We search for the strain along [11-20] under uniaxial stress that brings the maximum zone-centre phonon frequency without LO shift of NbB2 (P6/mmm) to 847.9 cm⁻¹, with a tolerance of 3.0 cm⁻¹. Each run uses r2SCAN in the unnamed plane-wave code. The calculations can be set up for the following settings and no others: -2, -1, 0, +1 and +2 %.

The search begins at 0 %, with a result of 796.1 cm⁻¹. Too low, but a single point does not tell the direction. The second run, at −2 %, gives 847.4 cm⁻¹. This falls within the tolerance. The search is complete after two runs.